Here is our question. Which of 12 crystals of space group Pm-3n has a density of 6.561 g/cm³, within 0.300 g/cm³? We calculate the density for one candidate at a time, using r2SCAN in VASP 6.6.1.

The mean atomic mass does not need to be calculated. The table below gives it for every candidate.

| candidate | mean atomic mass (u) |
|---|---|
| BAs3 | 58.89 |
| Ge | 72.63 |
| Bi | 208.98 |
| Ba | 137.33 |
| As | 74.92 |
| Cr | 52.00 |
| Sb | 121.76 |
| C | 12.01 |
| Ir | 192.22 |
| Nb3Sn | 99.36 |
| Ga | 69.72 |
| In | 114.82 |

We can use earlier results for crystals of space group Pm-3n. In these, a higher mean atomic mass usually comes with a higher density. So the mean atomic mass helps us choose.

1. Let us begin with BAs3. Its density is 5.839 g/cm³.
2. The result is below what we want. We turn to Ga, which has a higher mean atomic mass of 69.72 u. Its calculation gives 6.283 g/cm³.

This crystal is the one we wanted. The search ends after two runs.